The density of GaIn3O6 (R3) is calculated at several values of biaxial strain in the (0001) plane with r2SCAN in VASP, until it reaches 7.15 g/cm³ to within 0.01 g/cm³. Results can only be obtained for -1, 0, +1 and +2 %.

The first run, at +1 %, gives 7.01 g/cm³. At this stage the result is too low. It is known that stretching a crystal usually lowers its density, so the search moved to 0 %, which gave 7.08 g/cm³. On a linear estimate from the two latest runs, the target lies near −1.0 %. The nearest setting is −1 %, giving 7.16 g/cm³. The result is within the tolerance, and no further runs are needed.